Target: mean nearest-neighbour distance of K2TeO3 (P-3) equal to 2.0792 Å, within 0.0060 Å. The share of K replaced by Na needed is found from MACE-MPA-0 calculations in MACE 0.3.16. Calculations can be carried out at 0, 25, 50, 75 and 100 % and at no other settings.

At 0 %, 2.1926 Å is obtained. Since the first run, at the outermost setting, came out too high, the search is confined to the settings on one side of it. The next run, at 25 %, gave 2.1759 Å. Right direction, too short a step. A run further on, at 50 %, gives 2.1214 Å. By a straight line through the two latest results, the target lies at about 69 %. The run at 75 %, nearest to it, gives 2.1135 Å. Further in the same direction, at 100 %, a value of 2.0823 Å is found. This is within the tolerance, and the search ends.